Search among crystals that contain manganese for a specified maximum zone-centre phonon frequency without LO shift

The aim was to find which of 8 crystals that contain manganese has a maximum zone-centre phonon frequency without LO shift of 246 cm⁻¹ to within 3 cm⁻¹. Candidates were calculated one after another with GPAW 26.7.0 at the PBE level.

Earlier calculations provide the mean nearest-neighbour distance for every candidate. These values are given below.

| candidate | mean nearest-neighbour distance (Å) |
|---|---|
| MnZn (CsCl type) | 2.589 |
| MnHg (CsCl type) | 2.861 |
| MnCd (CsCl type) | 2.845 |
| MnNi (CsCl type) | 2.528 |
| MnCdTe2 (P3m1) | 2.768 |
| MnHgS2 (P3m1) | 2.485 |
| MnGeSn (P4/nmm) | 2.665 |
| MnRh2Ge (Heusler) | 2.637 |

Among crystals that contain manganese, a larger mean nearest-neighbour distance has been found in earlier results to go mostly with a lower maximum zone-centre phonon frequency without LO shift, and the selection was guided accordingly.

1. The first candidate was MnGeSn, for which a maximum zone-centre phonon frequency without LO shift of 201 cm⁻¹ was obtained.
2. The value being below the target, the next candidate was MnNi, which has a smaller mean nearest-neighbour distance (2.528 Å). It gave 245 cm⁻¹.

Agreement within the tolerance was thereby obtained, and the search among the crystals was ended after two runs.